We want the pressure that brings the change in volume per atom of SnAs (rock salt) to -2.670 %, give or take 0.200 %. Calculations with PBE+D3(BJ), run in Quantum ESPRESSO, are used to find it. Runs can only be done at 1, 2, 3 and 4 GPa. Nothing in between is available.

A first calculation at 4 GPa comes out at -4.739 %. As the opening run used the end-most setting and the result was too low, the search can only go one way from here. 2 GPa gave -2.552 %. That is within the tolerance of the target, so the search stops here after two runs.